### MgZnTe2 (P3m1): biaxial strain in the (0001) plane required for a given band gap

Objective: a band gap of 2.141 eV ± 0.010 eV for MgZnTe2 (P3m1), reached by adjusting the biaxial strain in the (0001) plane. Method: HSE06, run in VASP 6.6.1. All structures were first relaxed with PBE and then used as input. Only -1, 0, +1 and +2 % are available as settings for the runs.

A first run at 0 % gives a value of 2.092 eV. The value falls short of the target. To establish which way to go, a run at +2 % follows. It gives 1.898 eV. The step was in the wrong direction. A run at -1 %, on the other side, returns 2.143 eV. This agrees with the target within tolerance, which ends the search. Interpolation gives approximately -0.96 % for an exact value of 2.141 eV.